Among 12 crystals of space group R-3m, one with a Young's modulus of 43.29 GPa is sought. The tolerance is 10.00 GPa. Candidates are calculated one after another with PET-MAD-S 1.6+D3(BJ) in UPET.

The table shows the volume per atom for each candidate. These values were obtained in earlier calculations.

```
candidate   volume per atom (Å³)
AlP                       21.050
YAlN2                     11.248
NaSbF4                    13.927
B6Sb                      10.141
NaAsF4                    12.445
LiAsBr4                   23.927
NaBiF4                    14.688
MgCl2                     22.143
Zr3Si3N8                  10.789
RbYF4                     16.739
Sc2Al2InN5                10.195
CaPbF4                    15.298
```

Within crystals of space group R-3m, the Young's modulus is mostly lower where the volume per atom is larger. This rule from earlier results directs the search.

AlP is calculated first. It gives 101.96 GPa. The value is above the target. The next candidate should have a larger volume per atom. LiAsBr4 has 23.927 Å³, and it gives 37.59 GPa. This is within the tolerance. This crystal is the one sought.